Tuning the lattice parameter a of LaSb (rock salt) through the pressure

The question here is at which pressure the lattice parameter a of LaSb (rock salt) comes to 6.4577 Å, to within 0.0040 Å. Calculations with AM05 in VASP are used to find it. The settings open to us are limited to 0, 0.5, 1 and 2 GPa, so only these can be considered.

We begin at 2 GPa, which gives 6.3864 Å.

We know that pressure usually shortens the lattice parameters. With the current value too low, this points to 0.5 GPa as the next setting, and the run there gives 6.4401 Å.

A straight line through the last two runs reaches the target at about 0.01 GPa. The nearest setting available is 0 GPa, which gives 6.4592 Å.

The result is within the tolerance of the target value, so no further runs are needed. In total the search took three runs.